# Search for a specific Debye temperature among crystals of space group Pmn2_1

The question is which of 12 crystals of space group Pmn2_1 has a Debye temperature of 218.0 K, within 10.0 K. The Debye temperature was calculated for one candidate at a time, with PET-OMAD-S in UPET 0.3.1.

Earlier calculations provide the volume per atom for every candidate, as shown in the following table.

```
candidate  volume per atom (Å³)
ZrTiSi2                  15.902
InPt2As                  17.738
Al2AsP                   21.620
Pt2SiSn                  16.947
GaAgHg2S4                23.061
VWC                      11.463
MgPb2S3                  23.966
NbWC                     12.938
Zn2GaAgS4                20.070
GePb2C                   24.104
InPd2Ge                  17.093
ZnCu2PbS4                20.145
```

For crystals of space group Pmn2_1, previous results indicate that the volume per atom and the Debye temperature tend to move in opposite directions: where the volume per atom is larger, the Debye temperature is mostly lower. This informs the order of candidates. The first candidate is Pt2SiSn, with a calculated Debye temperature of 259.5 K. The value is too high. Moving to a larger volume per atom, the next candidate was InPt2As, with 17.738 Å³, and it gave 209.0 K. The result agrees with 218.0 K, which identifies this crystal as the one sought.